# Finding the thickness of a film with (10-10) faces that gives AlN (wurtzite) a target band gap

At what thickness of a film with (10-10) faces does the band gap of AlN (wurtzite) come to 2.808 eV, within 0.010 eV? To find out, we ran revTPSS calculations in VASP at several settings. These calculations start from structures that had already been relaxed with r2SCAN. The settings open to us are 8.1, 10.8, 13.5 and 16.2 Å, and no runs are possible in between.

A first run at 13.5 Å comes out at 2.878 eV. Because the result is too high and the trend is not yet known, a second calculation follows at 16.2 Å, with 2.914 eV.

The value changed in the wrong direction, so we go to the other side, to 10.8 Å, and get 2.807 eV. This meets the tolerance, and the search is finished.